Finding the right biaxial strain in the (001) plane for a chosen volume per atom in Mn3PtIrMo3 (Pm)

At which biaxial strain in the (001) plane does the volume per atom of Mn3PtIrMo3 (Pm) reach 14.656 Å³, within 0.050 Å³? Calculations with PET-OMat-S in UPET can answer this. Runs were possible at a fixed set of settings only. These were 0, +1.5, +3 and +4.5 %.

The first run is at 0 %. It gives 13.644 Å³. The search tries +3 % next and gets 14.342 Å³. The reason for this choice is simple. The value was too low, and stretching a crystal usually gives it more volume. A straight line through the last two runs hits the target at about +4.3 %. The nearest available setting is +4.5 %. It gives 14.639 Å³. The value is within the tolerance. No further runs are needed.